Using MACE 0.3.16 with MACE-MPA-0, runs at several values of the pressure are made until the density of Ta2O5 (I4/mmm) is within 0.01 g/cm³ of 5.63 g/cm³. Runs are available only at the following settings: 0, 2.5, 5 and 7.5 GPa.

Starting at 0 GPa, the calculation gives 5.53 g/cm³.

So far the result is too low. It is known that pressure raises the density, which points the search toward 2.5 GPa. That run gives 5.62 g/cm³.

That is within the tolerance, so the search ends here.